Search for a prescribed change in volume per atom among point defects in crystals that contain selenium

r2SCAN+D3(BJ) calculations in GPAW, one candidate at a time, are used to find which of 10 point defects in crystals that contain selenium reaches a change in volume per atom of 2.4 % within 0.1 %.

Previously calculated distances to the site's neighbours of the candidates are given below.

| candidate | crystal structure | defect | mean distance to neighbours (Å) |
|---|---|---|---|
| TaSe2 | P6_3/mmc | 25% V | 2.52 |
| InSe | R3m | Pb-doped, cell of 28 atoms | 2.86 |
| NbWSe2S2 | P-6m2 | 25% Sb | 3.00 |
| W2SeS3 | Cm | As-doped, cell of 36 atoms | 2.53 |
| GaInSe2 | P-3m1 | Pb-doped, cell of 32 atoms | 2.77 |
| NbW3SeS7 | P3m1 | 14.3% Sb | 2.89 |
| Ta2Se | P4/nmm | 6.25% Sb | 3.04 |
| Ta2W2TeSe7 | Cm | I-doped, cell of 24 atoms | 2.79 |
| W3MoSeS7 | P3m1 | 4.76% Sb | 2.75 |
| Hf4TeSe7 | Pm | 14.3% Bi | 3.06 |

Among point defects in crystals that contain selenium, a larger distance to the site's neighbours has mostly gone with a larger change in volume per atom in earlier results, and this guides the search.

For Pb-doped InSe, the first candidate, the change in volume per atom is 1.1 %.

Too low. A larger distance to the site's neighbours is needed, so Ta2Se with 6.25% Sb (distance to the site's neighbours 3.04 Å) is calculated, giving 2.4 %.

With this result, the crystal matching 2.4 % is found.